Here we look for the biaxial strain in the (001) plane at which the mean nearest-neighbour distance of GaCdCu (Pmmm) equals 2.5398 Å, within 0.0020 Å, based on PBEsol calculations in VASP. Runs are available only at the following settings: -2.25, -1.5, -0.75 and 0 %.

Starting at 0 %, the calculation gives 2.5625 Å.

At this point the value is too high. We know that stretching a crystal usually moves its atoms apart. Following that, the next choice is -0.75 %, and the result is 2.5509 Å.

A linear estimate based on the last two runs suggests -1.47 %. Since -1.5 % is the nearest setting available, that is where the next run goes. It gives 2.5394 Å.

This is close enough to 2.5398 Å, so no further runs are needed.